Goal: among 12 crystals with the zinc-blende structure, find one with a lattice parameter a of 4.4983 Å, within 0.0600 Å. Lattice parameter a is calculated one candidate at a time with MS2 in GPAW. Available beforehand: mean atomic mass for every candidate.

| candidate | mean atomic mass (u) |
|---|---|
| BP | 20.89 |
| CuCl | 49.50 |
| SiSn | 73.40 |
| BeSe | 43.99 |
| ZnO | 40.69 |
| CuBr | 71.72 |
| GePb | 139.91 |
| BeTe | 68.31 |
| SnC | 65.36 |
| PdTe | 117.01 |
| TaC | 96.48 |
| TiC | 29.94 |

For crystals with the zinc-blende structure, a higher mean atomic mass has mostly gone with a larger lattice parameter a in earlier results. That trend steers the selection. Starting point BeTe, result 5.6232 Å. This is too high, so a crystal with a lower mean atomic mass comes next: BP, whose mean atomic mass is 20.89 u. It gives 4.5279 Å. 4.5279 Å for BP is within tolerance. Two runs in all.